We ask at which pressure the band gap of WS2 (P6_3/mmc) reaches 0.812 eV, within 0.020 eV, and answer this with rev-vdW-DF2 calculations in Quantum ESPRESSO 7.5. Runs are available at 0, 2, 4 and 6 GPa and at no other settings.

A first run at 0 GPa returns 0.955 eV. Because the first run was already at a limit of the range and came out too high, the remaining choices all fall on one side. 4 GPa was next in line and produced 0.715 eV. A straight line through the last two runs reaches the target at about 2.4 GPa. The nearest available setting is 2 GPa, which gives 0.815 eV. This meets the target of 0.812 eV within the tolerance, which concludes the search.